For KLiBi2O6 (R32), the pressure is sought at which the lattice parameter a comes to 5.64 Å, with a tolerance of 0.01 Å. Each run uses PET-OMAD-S as implemented in UPET 0.3.1. The available runs are restricted to the settings 0, 3, 6, 9 and 12 GPa.

Starting at 0 GPa, the calculation returns 5.74 Å.

As the current value is too high and pressure usually shortens the lattice parameters, the search moves to 6 GPa. The result there is 5.64 Å. The value is within the tolerance of the target, so the search stops here, after two runs in total.